### Worked example: searching films that contain indium for a target band gap

We are looking for a band gap of 0.9 eV, within 0.1 eV, among 10 films that contain indium. The band gap is calculated for one crystal at a time, with PBEsol in VASP. We start from the mean nearest-neighbour distance of the candidates, which earlier calculations provide:

| candidate | crystal structure | film | mean nearest-neighbour distance (Å) |
|---|---|---|---|
| InAlN2(11-20) | R3m | 8.2 Å | 1.915 |
| Sc5Al6In9(111) | – | 13 Å, Al at the surface | 3.048 |
| InTe(101) | I4/mcm | 8.1 Å | 2.872 |
| Al5InAs3P3(010) | Cm | 6.0 Å | 2.391 |
| InNiAg(100) | I4mm | 7.9 Å | 2.590 |
| Al3InN4(11-20) | P3m1 | 6.4 Å | 1.861 |
| Sc2AlIn2N5(100) | C2/m | 18.3 Å | 2.143 |
| InAu3(100) | I4/mmm | 8.3 Å | 2.862 |
| Al4InSb4P(100) | I-4 | 9.6 Å | 2.586 |
| In2SbP(11-20) | P3m1 | 6.6 Å | 2.601 |

Earlier results for films that contain indium show that those with a larger mean nearest-neighbour distance mostly have a smaller band gap. We use this to guide the choice. The first candidate is Sc5Al6In9(111). Its band gap comes out as 0.0 eV. This is too low, so a crystal with a smaller mean nearest-neighbour distance is chosen next: Al5InAs3P3(010), with a mean nearest-neighbour distance of 2.391 Å. It gives 0.4 eV. Since the result is too low, InAlN2(11-20) comes next. Its mean nearest-neighbour distance of 1.915 Å is smaller. The calculation gives 0.8 eV. This crystal meets the target, and we have found it after three runs.